Using PBE in VASP, we will search for the share of Pd replaced by Pt at which the volume per atom of Pd2SiGe (Pmn2_1) comes to 15.95 Å³, allowing a deviation of 0.02 Å³. Before you choose, check which settings are available. The calculations exist only for 0, 37.5, 62.5, 75 and 100 %.

As a first run, we take 100 %. This gives 16.12 Å³.

At this point the search has one direction open: the first run used an end setting and its value was too high. So 75 % is next, and it gives 16.06 Å³.

Using a straight line through the two latest results, the estimate is about 29 %. The closest setting we can use is 37.5 %, and it yields 15.96 Å³.

This result is close enough to the target of 15.95 Å³, and the search stops here after three runs.